Target band gap for Ga3In5Se5S3 (Pm) through adjustment of the biaxial strain in the (001) plane

We want to find the biaxial strain in the (001) plane at which Ga3In5Se5S3 (Pm) has a band gap of 0.52 eV, give or take 0.03 eV. The runs use r2SCAN+rVV10 in VASP. All structures used here were first relaxed with r2SCAN+D3(BJ). Only the settings 0, +1, +2 and +3 % can be computed, and the search is restricted to these values.

The first run, at 0 %, gives 1.06 eV.

Because the first run already sat at the end of the range and came out too high, every remaining setting lies on one side of it. We therefore continued with +1 % and obtained 0.87 eV.

Drawing a straight line through the last two results, we expect the target at about +2.8 %. The nearest setting we can use is +3 %, and it gives 0.51 eV.

This meets the target of 0.52 eV within the tolerance, so no further runs are needed.